The aim is to find which of 10 films with (11-20) faces that contain selenium has an ionisation energy of 5.3 eV, within 0.1 eV. The ionisation energy is calculated for one candidate at a time with PBEsol in VASP 6.6.1. Values of the mean nearest-neighbour distance from earlier calculations are available for the candidates and are summarised below.

| candidate | crystal structure | film | mean nearest-neighbour distance (Å) |
|---|---|---|---|
| ZnHgSeS(11-20) | R3m | 4.0 Å | 2.346 |
| RbGdSe2(11-20) | R-3m | 6.3 Å | 2.928 |
| TlBiTeSe(11-20) | R3m | 8.7 Å | 2.860 |
| Cd2HgTe2Se(11-20) | P3m1 | 9.0 Å | 2.686 |
| Zn5SeS4(11-20) | R3m | 5.7 Å | 2.278 |
| ZnBeCdSe3(11-20) | P3m1 | 4.0 Å | 2.295 |
| Cd5SeS4(11-20) | R3m | 8.3 Å | 2.486 |
| Zn3SeS2(11-20) | R3m | 7.7 Å | 2.290 |
| ZnHgTeSe(11-20) | P3m1 | 4.3 Å | 2.470 |
| Ge2TeSe(11-20) | R3m | 6.1 Å | 2.565 |

The choice was guided by earlier results for films with (11-20) faces that contain selenium, in which a larger mean nearest-neighbour distance mostly comes with a lower ionisation energy.

The first calculation is for Zn5SeS4(11-20) and gives 6.0 eV.

The value exceeds the target. Next is Cd5SeS4(11-20), whose mean nearest-neighbour distance is larger, at 2.486 Å. The result is 5.9 eV.

Too high a value calls for a larger mean nearest-neighbour distance. The next candidate, Cd2HgTe2Se(11-20) with 2.686 Å, gives 5.3 eV.

The search ends here, as this crystal fits the target. In total, three runs were made.